## Finding the share of Cd replaced by Mg at which Cd4TeSeS2 (Pm) reaches a chosen effective hole mass

For Cd4TeSeS2 (Pm), the question is what share of Cd replaced by Mg gives an effective hole mass of 0.412 mₑ, within 0.020 mₑ. Runs at different settings were calculated in VASP with PBEsol. Calculations can only be carried out at the following settings: 12.5, 50, 87.5 and 100 %.

The value at 100 %, the first setting tried, is 0.555 mₑ.

Since the first result was too high and it came from the setting at the very end of the range, the search had to move in the only direction left. This led to 87.5 %, which gave 0.507 mₑ.

Following a straight line through the last two points, the target should be reached at about 63 %. At 50 %, the closest setting available, the result is 0.416 mₑ.

Since this lies within the tolerance, no further runs are needed.